For KNaAl2Te4 (I422), the strain along [001] under uniaxial stress was sought at which the density equals 4.364 g/cm³ to within 0.010 g/cm³, using UPET with PET-OMAD-S. Calculations are available only at -3, -1.5, 0, +1.5 and +3 %.

The first run, at -3 %, gave 4.480 g/cm³. Because stretching a crystal usually lowers its density, a result that is too high indicates on which side the next setting lies. -1.5 % was therefore run, giving 4.439 g/cm³. Joining the last two results by a straight line puts the target at roughly +1.2 %. At +1.5 %, the nearest available setting, the result was 4.347 g/cm³. Since the target is bracketed by the runs at -1.5 % and +1.5 %, the next run was placed at 0 %, giving 4.395 g/cm³. Neither 0 % nor +1.5 % gives a result within the tolerance of the target, although 4.364 g/cm³ lies between the two. No further settings are available between them. The best result is 4.347 g/cm³, obtained with +1.5 %, and the target corresponds to about +1.0 % on a straight line between the two results.